### Finding the biaxial strain in the (10-10) plane that gives GeO2 (P3_221) a chosen band gap

Using HSE06@PBE in GPAW, we search for the biaxial strain in the (10-10) plane at which the band gap of GeO2 (P3_221) equals 4.966 eV, give or take 0.005 eV. The geometries used here come from an earlier relaxation with PBE. Since calculations could be done at -2, -1, 0, +1 and +2 % only, the question must be answered among these values.

The search opens with a run at 0 %, which gives 5.042 eV. The value is above the target. With only one point we cannot tell the direction, so we try −2 % as well, which gives 5.059 eV.

That moved us away from the target, so we go to the other side, to +1 %, and obtain 5.013 eV. Moving in the same direction again, to +2 %, gives 4.968 eV. This lies within the tolerance, so 4.966 eV counts as reached after four runs in total.